The target is a mean nearest-neighbour distance of 1.492 Å for AlB3N4 (Imm2), with a tolerance of 0.001 Å. The setting varied is pressure, and each point is calculated with PET-OMAD-S+D3(BJ) in UPET 0.3.1. The accessible settings are limited to 0, 2, 4 and 8 GPa.

At 2 GPa, the first calculation yields 1.494 Å.

Because pressure usually brings the atoms closer together, a value that is too high points to 4 GPa as the next setting. That run gives 1.492 Å. This meets the target within the tolerance, which ends the search.